### Adjusting biaxial strain in the (010) plane to set the band gap of ScInO3 (C2/m)

The question was at which biaxial strain in the (010) plane the band gap of ScInO3 (C2/m) reached 2.755 eV, within 0.010 eV. It was answered with PBE calculations in Quantum ESPRESSO 7.5. Runs were available for 0, +1, +2 and +3 %, and only for these.

Starting at +1 %, the calculation returned 2.659 eV. The value was below the target. With one run only the direction was unknown, so +2 % was tried next, giving 2.560 eV.

A straight line through the last two runs reached the target at about 0.0 %. The nearest available setting was 0 %, which gave 2.753 eV. With this the target of 2.755 eV was met within the tolerance, and the search stopped.

The table below lists each run described above, in chronological order.

| strain (%) | band gap (eV) |
|---|---|
| 1 | 2.659 |
| 2 | 2.560 |
| 0 | 2.753 |